The in-plane stress of TiSi4C5 (R3m) is to be brought to 8.4 GPa, within 1.0 GPa, by adjusting the biaxial strain in the (11-20) plane. All runs use PBE in VASP. The runs were restricted to -2.4, -1.2, +1.2 and +2.4 %, and no other settings can be evaluated.

The run at +2.4 % returns 10.7 GPa. At this stage the result is too high. It is known that more stretching needs more tensile stress. The search therefore moves to −1.2 %, where the value is −5.8 GPa. Between −1.2 % and +2.4 % the target must be crossed, and +1.2 % is therefore taken next. It returns 5.5 GPa. The results for the adjacent settings +1.2 % and +2.4 % enclose the target of 8.4 GPa, yet both lie outside the tolerance. The search thus ends without a match. The better of the two is +2.4 %, at 10.7 GPa. Linear interpolation between the results indicates a crossing at about +1.9 %.